## Finding the biaxial strain in the (001) plane that gives Mn2AsP (Pmc2_1) the wanted density

For Mn2AsP (Pmc2_1), we look for the biaxial strain in the (001) plane at which the density comes to 6.855 g/cm³, allowing 0.010 g/cm³ either way. We use PBE in VASP 6.6.1 for each calculation. For this question, the runs are limited to -1.5, -0.75, 0, +0.75 and +1.5 %. Other settings cannot be computed here.

The first run, at 0 %, gives 6.830 g/cm³. Our result is too low, so we need to move the setting. We know that stretching a crystal usually lowers its density. That points us to -1.5 %, which gives 6.965 g/cm³. The target is somewhere between the results at -1.5 % and 0 %. A run at -0.75 %, between them, gives 6.899 g/cm³. Between -0.75 % and 0 % there are no other settings to try, and the target of 6.855 g/cm³ falls between their results. Neither result is within the tolerance, though. The best we have is 0 %, at 6.830 g/cm³. A straight-line estimate puts the target at about -0.27 %.